Finding a wanted maximum atomic spin moment among crystals that contain palladium

One candidate at a time, revPBE runs in FLEUR look for a crystal among 13 crystals that contain palladium with a maximum atomic spin moment of 1.922 μB, within 0.100 μB. The structures were relaxed beforehand with PBE, a different method. The table lists the density of states near the Fermi level of each candidate, as known from earlier calculations.

```
candidate,DOS within 0.2 eV of the Fermi level (states/eV per atom)
FePd (R-3m),0.9
Mn2PdRh (P4/mmm),0.5
MnPdSb (half-Heusler),0.3
Co3NiPdPt (Pmm2),1.2
Fe3NiPdPt (Pmm2),0.6
Mn2PdIr (P4/mmm),0.7
Mn2PdPt (P4/mmm),0.5
Mn3NiPdPt (Pmm2),0.5
Ni2Pd (CdI2 type),1.6
NiPdPt2 (Pmmm),1.5
FePd (CsCl type),1.4
Mn2CoPd (P4/mmm),0.5
Co5Pd3 (P-6m2),1.1
```

The choice is guided by earlier results for crystals that contain palladium: a higher density of states near the Fermi level has mostly come with a smaller maximum atomic spin moment. First up is Mn3NiPdPt, at 3.930 μB. This is too high. The next candidate should have a higher density of states near the Fermi level. Co3NiPdPt, at 1.2 states/eV per atom, gives 1.919 μB. That matches the target of 1.922 μB, so this is the crystal sought, found after two runs.